Searching crystals of space group P-6m2 that contain fluorine for a target formation energy

Among 10 crystals of space group P-6m2 that contain fluorine, we look for one with a formation energy of −0.75 eV/atom, to within 0.05 eV/atom. Candidates are calculated one after another with LDA in VASP. Earlier calculations give the volume per atom of each candidate:

```
candidate	volume per atom (Å³)
KZnCO3F	11.825
ZnCdPF	17.701
KHgCO3F	13.992
CdCuPF	16.765
KCdCO3F	13.267
CdHgPF	20.330
CdPbPF	25.201
RbZnCO3F	12.610
MgCdPF	19.603
NaZnCO3F	10.729
```

For crystals of space group P-6m2 that contain fluorine, earlier results link volume per atom and formation energy: where the volume per atom is larger, the formation energy is mostly higher. This trend guides the choice.

First comes KZnCO3F, whose formation energy is −1.95 eV/atom. The result is too low. With a larger volume per atom of 20.330 Å³, CdHgPF is next and gives −0.72 eV/atom. This crystal is the one sought, and the search ends.